Which of these 12 crystals of three elements has a band gap of 1.6 eV, to within 0.1 eV? We work through them one at a time with PBE+D3 in Quantum ESPRESSO. We did not relax the structures again here. They come from an earlier relaxation with PBEsol. We have the mean atomic mass for all candidates in hand. Here it is.

\begin{tabular}{lr}
\hline
candidate & mean atomic mass (u) \\
\hline
Zn6Te5Se (Cm) & 92.4 \\
SiGe3O8 (R-3) & 31.2 \\
Cu3Ag3Sn2 (Pmm2) & 94.0 \\
AlAgCl4 (P-42c) & 46.1 \\
GaInSb2 (R3m) & 107.0 \\
GaInAs2 (P-4m2) & 83.6 \\
ZnCuAs (half-Heusler) & 67.9 \\
Sn4Se3S5 (Cm) & 72.7 \\
Ge2SnO6 (C222) & 40.0 \\
GeSnO4 (Cmmm) & 42.6 \\
Na2Be3S4 (P-6m2) & 22.4 \\
AlGaO3 (R32) & 28.9 \\
\hline
\end{tabular}

To pick candidates we lean on earlier results for crystals of three elements: those with a higher mean atomic mass mostly have a smaller band gap. For GeSnO4, the first candidate, the band gap is 1.0 eV. That is too low, so next we take a crystal with a lower mean atomic mass: SiGe3O8, whose mean atomic mass is 31.2 u. It gives 1.7 eV. SiGe3O8 meets the target with 1.7 eV, after two runs.